Tuning the transverse strain of YSc2N3 (P-3m1) by strain along [0001] under uniaxial stress

A series of PET-OMat-S+D3(BJ) calculations in UPET was undertaken to establish the strain along [0001] under uniaxial stress at which the transverse strain of YSc2N3 (P-3m1) lies within 0.04 % of -0.18 %. Calculations can be carried out only at the following settings: -2, -1, +1 and +2 %.

The initial run was made at -2 % and produced 0.42 %. The value obtained so far is too high. Since a crystal that is stretched in one direction usually shrinks across it, the next run was made at -1 %, which gives 0.20 %. A straight line through the last two runs reaches the target at about +0.7 %. The nearest available setting is +1 %, which gave -0.18 %. The search is therefore complete: +1 % gives -0.18 %, which meets the target.